We want the density of SiGe (Cm) to come to 3.588 g/cm³, within 0.006 g/cm³, by changing the strain along [100] under uniaxial stress. Calculations with PBEsol in GPAW 26.7.0 show when it does. The choice is limited to -3, -1.5, 0, +1.5 and +3 %, the only settings at which runs can be made.

The search begins at 0 %, which gives 3.621 g/cm³. Because stretching a crystal usually lowers its density, a value that is too high points to +3 %. That run gives 3.556 g/cm³. A linear estimate from the last two runs points to about +1.5 %, so we run at +1.5 %, the closest setting, and get 3.589 g/cm³. The result is within the tolerance, so no more runs are needed. The search took three runs.

The runs described above appear below in the same order as they were made.

| strain (%) | density (g/cm³) |
|---|---|
| 0 | 3.621 |
| 3 | 3.556 |
| 1.5 | 3.589 |